The goal is a lattice parameter a of 3.921 Å for La2ScAlO6 (P4/mmm), with a tolerance of 0.002 Å. We vary the pressure and calculate each case with MACE-MPA-0 in MACE. The choice is restricted. Runs are possible at 0, 1.5, 3 and 6 GPa, and not at values in between.

We start at 0 GPa. The result is 3.964 Å. Here the result is too high. Since pressure usually shortens the lattice parameters, we can tell where to look rather than guess. The next run uses 3 GPa, and it yields 3.943 Å.

From the last two points, a straight line predicts the target at roughly 6.1 GPa. At 6 GPa, the nearest available setting, we get 3.922 Å. This meets the target of 3.921 Å within the tolerance. The search took three runs.

The runs described so far are gathered below. Each row is one run, listed in the order in which it was made.

| pressure (GPa) | a (Å) |
|---|---|
| 0 | 3.964 |
| 3 | 3.943 |
| 6 | 3.922 |